This search runs through 13 point defects in crystals that contain indium one at a time, calculating the change in volume per atom with GFN1-xTB in tblite, until one gives 0.564 % within 0.100 %. The table lists the distance to the site's neighbours of every candidate, taken from earlier calculations.

| candidate | crystal structure | defect | mean distance to neighbours (Å) |
|---|---|---|---|
| AlGa2InP4 | P-42m | Ge-doped, cell of 32 atoms | 2.4130 |
| Ga5InP6 | P3m1 | 6.67% Zn | 2.5456 |
| In3AsP2 | P3m1 | 8.33% Zn | 2.5246 |
| In5As2P2N | R3m | 12.5% Se | 2.6635 |
| In5SbP4 | I-4m2 | 12.5% S | 2.6062 |
| Ga5In2As2P5 | R3m | 16.7% Se | 2.5500 |
| Al5In2P7 | R3m | Zn-doped, cell of 42 atoms | 2.6026 |
| Al2GaInP4 | Cm | 12.5% Si | 2.2705 |
| InAs | zinc blende | 12.5% B | 2.1426 |
| In3As2P | Pmm2 | Se-doped, cell of 24 atoms | 2.6875 |
| Ga3InAs4 | P-43m | Zn-doped, cell of 32 atoms | 2.5420 |
| AlIn6As2P5 | R3m | 5.56% Si | 2.2677 |
| Ga2InAs2P | P3m1 | 5.56% Si | 2.3132 |

Previous results on point defects in crystals that contain indium indicate that the change in volume per atom is mostly larger when the distance to the site's neighbours is larger. This trend directs the search.

Run 1: Zn-doped Al5In2P7, with a change in volume per atom of 0.720 %.

Too high. A crystal with a smaller distance to the site's neighbours is chosen, Ga5In2As2P5 with 16.7% Se (2.5500 Å), and gives 1.393 %.

The result for Ga5In2As2P5 with 16.7% Se moved away from the target, against the rule of thumb. The distance to the site's neighbours alone does not decide the outcome. The search continues. Since the value is above the target, the search moves to a smaller distance to the site's neighbours. In3AsP2 with 8.33% Zn, at 2.5246 Å, yields −0.586 %.

The value is too low. The candidate Ga5InP6 with 6.67% Zn has a larger distance to the site's neighbours, 2.5456 Å, and its result is 0.572 %.

The crystal meets the criterion, so no further candidate is needed. Total: four runs.